The goal is a mean nearest-neighbour distance of 1.6911 Å for V2O5 (Pmmn), within 0.0006 Å. We vary the strain along [100] under uniaxial stress and calculate with LDA in Quantum ESPRESSO. Calculations are available only at -1, 0, +1 and +2 %.

Run one uses 0 % and gives 1.6894 Å. The value so far is too low. Since stretching a crystal usually moves its atoms apart, the next run uses +2 %. It gives 1.6961 Å.

The results at 0 % and +2 % lie on either side of the target. A run at +1 % gives 1.6926 Å. No setting meets the tolerance. The target of 1.6911 Å lies between the results for 0 % and +1 %, two neighbouring settings. The closer one is +1 %, with 1.6926 Å. A straight line between the two results reaches the target near +0.5 %.